Calculations with RPBE in SIESTA, done one candidate at a time, were used to find which of 10 crystals of space group P-3m1 has a minimum direct gap of 3.256 eV, within 0.100 eV.

Earlier calculations give the following mean nearest-neighbour distances for the candidates:

```json
[
  {"candidate": "CdPb2Se3", "mean nearest-neighbour distance (Å)": 3.047},
  {"candidate": "La2O3", "mean nearest-neighbour distance (Å)": 2.464},
  {"candidate": "Mg2CdSe3", "mean nearest-neighbour distance (Å)": 2.823},
  {"candidate": "Mg2GeSe3", "mean nearest-neighbour distance (Å)": 2.825},
  {"candidate": "Mg2HgSe3", "mean nearest-neighbour distance (Å)": 2.830},
  {"candidate": "Mg2PbSe3", "mean nearest-neighbour distance (Å)": 2.878},
  {"candidate": "CdPb2Te3", "mean nearest-neighbour distance (Å)": 3.226},
  {"candidate": "Ba2SrZr3O9", "mean nearest-neighbour distance (Å)": 2.296},
  {"candidate": "ScGaCu2O4", "mean nearest-neighbour distance (Å)": 1.942},
  {"candidate": "CdPb2S3", "mean nearest-neighbour distance (Å)": 2.930}
]
```

The choice is guided by earlier results for crystals of space group P-3m1, where a larger mean nearest-neighbour distance mostly came with a smaller minimum direct gap.

CdPb2Se3 first: 0.764 eV.

Since the value is too low, a smaller mean nearest-neighbour distance is needed. Ba2SrZr3O9, with 2.296 Å, gives 3.305 eV.

This crystal meets the target within the tolerance. Total: two runs.